## Exercise: the volume per atom of Al3Ga3AsN5 (Cm) as a function of the biaxial strain in the (001) plane

Using VASP and PBE, we search for the biaxial strain in the (001) plane at which Al3Ga3AsN5 (Cm) reaches a volume per atom of 13.160 Å³ within 0.020 Å³. Calculations are available only at the following settings: -1, 0, +1 and +2 %.

We begin at 0 % and obtain 12.841 Å³. Recall that stretching a crystal usually gives it more volume. The value so far being too low, the next run takes +2 %, and the result is 13.155 Å³. With this result inside the tolerance, the search ends after two runs.